Tuning the mean nearest-neighbour distance of Hf2WSiC4 (P3m1) by pressure

The task in this entry is to find the pressure at which the mean nearest-neighbour distance of Hf2WSiC4 (P3m1) comes to 1.988 Å, with a tolerance of 0.001 Å. I use PET-OMAD-S in UPET. I can only run calculations at the following settings: 0, 2, 4 and 6 GPa.

At 0 GPa the result is 2.000 Å.

I next try 2 GPa, because the current value is too high and pressure usually brings the atoms closer together. The run gives 1.994 Å.

Drawing a straight line through the two latest results, I expect the target at roughly 4.0 GPa. The nearest setting I can use is 4 GPa. It gives 1.988 Å.

This meets the target of 1.988 Å within the tolerance, so no further run is needed.

The following table collects the runs I have described, kept in the order I ran them.

| pressure (GPa) | mean nearest-neighbour distance (Å) |
|---|---|
| 0 | 2.000 |
| 2 | 1.994 |
| 4 | 1.988 |